Among 10 crystals that contain hafnium, a crystal with a band gap of 5.99 eV (tolerance 0.20 eV) is sought. Each candidate is calculated separately with HSE06 in PySCF. Atomic positions and cell parameters were taken from a preceding PBEsol relaxation. The following table gives the mean atomic mass of every candidate, which is available in advance.

```
candidate	structure	mean atomic mass (u)
HfNF	half-Heusler	70.5
SrHfSe3	cubic perovskite	100.6
HfPdSn	half-Heusler	134.5
HfSiO4	F-43m	45.1
SrHfO3	cubic perovskite	62.8
ZrHfO4	P-4m2	55.6
HfPtGe	half-Heusler	148.7
SrHfO3	R3m	62.8
HfSnO4	P-4m2	60.2
HfSiC2	P3m1	57.6
```

Selection rule, valid for crystals that contain hafnium: a higher mean atomic mass mostly indicates a smaller band gap, according to earlier results.

Run 1, HfSiO4: 7.34 eV. Since the value exceeds the target, the search moves to a higher mean atomic mass. SrHfO3 (cubic perovskite), at 62.8 u, gives 5.34 eV. Assuming a linear relation between the last two points gives 57.0 u. The remaining candidate closest to this in mean atomic mass is HfSiC2 (57.6 u). Its value is 1.87 eV. The outcome for HfSiC2 does not follow the rule of thumb, so mean atomic mass cannot be the only relevant quantity. The search continues with the remaining candidates. Since the value falls short of the target, the search moves to a lower mean atomic mass. ZrHfO4, at 55.6 u, gives 5.89 eV. This crystal is the one sought, and the search ends.